**Dependence of the lattice parameter a of MnFeO3 (R3c) on pressure**

The aim was to find the pressure for which the lattice parameter a of MnFeO3 (R3c) equals 4.93 Å within 0.01 Å. All runs used PBEsol in VASP 6.6.1. Calculations are available only at the following settings: 0, 3, 6 and 12 GPa.

An initial calculation at 0 GPa yields 4.95 Å. Because pressure usually shortens the lattice parameters, a value that is too high indicates on which side the target lies. The next run was therefore made at 6 GPa and yielded 4.67 Å. The runs at 0 GPa and 6 GPa enclose the target, and the next run, at 3 GPa, gives 4.93 Å. The tolerance is thus satisfied, and the search terminates after three runs.